The pressure is sought at which Nb3Ru4Mo (Pmmm) has a volume per atom of 15.01 Å³ within 0.05 Å³. Each run is an r2SCAN calculation in GPAW 26.7.0. The choice of setting is restricted to 0, 5, 10 and 20 GPa.

A first run at 5 GPa yields 15.29 Å³.
So far the value is too high, and pressure lowers the volume per atom. This points to 10 GPa, which gives 15.01 Å³.
The target 15.01 Å³ is met within the tolerance, which ends the search after two runs.